## Search among films that contain tin for a crystal with a set electron affinity

Among 12 films that contain tin, a crystal with an electron affinity of 2.220 eV, within 0.100 eV, is sought. Candidates are calculated one after the other with rSCAN in VASP. Before the values were calculated, the structures were relaxed with PBEsol. Below, the candidates are listed together with their band gap, known from earlier calculations.

```
candidate           crystal structure                     film  band gap (eV)
Sn2PbTe2Se(11-20)                P3m1                    8.8 Å          0.792
GeSnSb2Te3Se2(010)                 Cm                    5.9 Å          0.842
Ge4SnTe3Se2(010)                   Cm                    6.2 Å          0.565
Si2GeSn(11-20)                    R3m          8.2 Å, H-capped          1.427
SnTe(001)                   rock salt                    9.4 Å          0.258
Sc2SnSe2O3(001)                     –  10 Å, Se at the surface          0.213
Ge2SnTe2Se(11-20)                P3m1                    6.3 Å          0.486
Sc2SnO5(001)                        –   10 Å, O at the surface          3.885
Ge2SnSe3(11-20)                  P3m1                    8.0 Å          0.882
SnF2(001)                    P4_12_12                   12.4 Å          3.759
Si5Sn(100)                      I-4m2          7.9 Å, H-capped          1.038
SnO2(100)                    P4_2/mnm                   11.9 Å          1.931
```

The selection is guided by a trend seen in earlier results for films that contain tin: where the band gap is larger, the electron affinity is mostly smaller. A first calculation was made for Sc2SnO5(001), giving 1.827 eV. The value is too low. The search moves to a smaller band gap. For SnF2(001), with 3.759 eV, the result is 2.218 eV. Since this crystal meets the target, it is taken as the result of the search, which required two runs.